For HfSnO4 (P4/mmm), the pressure was sought at which the band gap equalled 0.965 eV to within 0.007 eV. The band gap was calculated with PBEsol using GPAW. No settings other than 0, 4, 8 and 12 GPa could be used for the runs.

The initial setting was 0 GPa, for which 0.817 eV was obtained. Since the first run already lay at an end of the range and fell below the target, the remaining choices lay on a single side. The search moved to 8 GPa, where the result was 0.946 eV. Although the previous step moved towards the target, it fell short, and a run at 12 GPa followed. The result was 0.964 eV. This met the target of 0.965 eV within the tolerance, and no further runs were made.